Calculations with MACE-MPA-0 in MACE were run on one candidate at a time to find which of 12 crystals of two elements had a shear modulus of 58.70 GPa, within 4.00 GPa.

The following values of mean nearest-neighbour distance, one per candidate, came from earlier calculations.

```
candidate,mean nearest-neighbour distance (Å)
FePd3 (Cu3Au type),2.756
NiH (rock salt),1.863
Mg7Hf (Fm-3m),3.176
NbO2 (rutile),2.025
InIr3 (Cu3Au type),2.816
Al2Ru (Fddd),2.580
Co3Rh (Pmm2),2.512
Co2Ni (P4/nmm),2.481
AgPb (CsCl type),3.183
PtBi2 (I4/mmm),2.995
Ta4V (Fmmm),2.741
FePd (WC type),2.689
```

In earlier results for crystals of two elements, a lower shear modulus was mostly found where the mean nearest-neighbour distance was larger. This trend guided the search.

Starting with NbO2, the result was 72.64 GPa. Since the last result exceeded the target, Co2Ni was tried next, as its mean nearest-neighbour distance of 2.481 Å was larger. It gave 102.01 GPa. The result for Co2Ni did not follow the rule of thumb and moved away from the target. Mean nearest-neighbour distance was evidently not all that mattered, and further candidates were calculated. Being too high, the value called for a crystal with a larger mean nearest-neighbour distance. PtBi2, at 2.995 Å, was chosen and gave 8.54 GPa. A straight line through the last two results gave about 2.719 Å for the mean nearest-neighbour distance at the target. The candidate left closest to this was Ta4V, at 2.741 Å, and it gave 45.00 GPa. A straight line through the last two results put the target at a mean nearest-neighbour distance of about 2.646 Å. Of the remaining candidates, FePd came nearest, with 2.689 Å, and it gave 60.35 GPa. Its result lay close enough to the target of 58.70 GPa, so this was the crystal that was looked for.